The goal is a crystal with a shear modulus of 32.2 GPa, within 4.0 GPa. The candidates are 9 crystals of space group Ima2. We compute them one after another with MACE-MPA-0 in MACE 0.3.16. Known values of the volume per atom, from earlier calculations, are listed for each candidate in the table.

```
candidate   volume per atom (Å³)
NbAg3Te3Se                33.135
Hf2TeS3                   25.375
CoPtB                     10.571
TiTaSi                    15.844
GaB3SbAs3                 17.122
ZrWSi                     16.494
K2MnPI                    33.209
TaNbSi                    16.230
Al2PN                     15.040
```

Earlier results for crystals of space group Ima2 show that a larger volume per atom mostly goes with a lower shear modulus. This trend guides the choice of candidates.

The search begins with NbAg3Te3Se. Its shear modulus is 10.5 GPa.

This falls short of the target. The next candidate has a smaller volume per atom. We choose Hf2TeS3, with 25.375 Å³, which yields 22.1 GPa.

We draw a straight line through the last two results. It places the target near a volume per atom of 18.618 Å³. The nearest remaining candidate, GaB3SbAs3 at 17.122 Å³, gives 39.2 GPa.

The search ends without a match. The results so far and the search rule place the wanted crystal at a volume per atom between 17.122 Å³ and 25.375 Å³. No untried candidate has a volume per atom in that range. The closest result was that of GaB3SbAs3, at 39.2 GPa.